Target: a mean nearest-neighbour distance of 2.7507 Å for MgTe (P6_3mc), within 0.0050 Å, reached by adjusting the pressure. Each run is a PET-OMat-S calculation in UPET. Only the settings 0, 1.5, 3 and 4.5 GPa can be used for runs.

At 0 GPa, the first result is 2.8186 Å. The value so far is too high. Since pressure usually brings the atoms closer together, 1.5 GPa was run next. It gave 2.7821 Å.

A straight line through the two latest results meets the target at about 2.8 GPa. The setting 3 GPa is taken as nearest and gives 2.7494 Å. This is close enough to the target. The search was completed in three runs.

The runs are collected in the following table, in the order in which they were carried out.

```
pressure (GPa),mean nearest-neighbour distance (Å)
0,2.8186
1.5,2.7821
3,2.7494
```